**Target lattice parameter b for Zn5CdSe3S3 (Cm): search over share of S replaced by Te**

For Zn5CdSe3S3 (Cm), the share of S replaced by Te giving a lattice parameter b of 4.051 Å within 0.010 Å is located by calculations with LDA in VASP 6.6.1. Runs can be performed at 0, 33.3, 66.7 and 100 %, and at no other setting.

At 100 %, the first run yields 4.140 Å.

The first run used the extreme setting at one end of the available range, and its value was already too high. Only settings on one side of it could therefore bring the value down, and the next run used 66.7 %, which gave 4.055 Å. The deviation from the target is within the tolerance. The search therefore ends.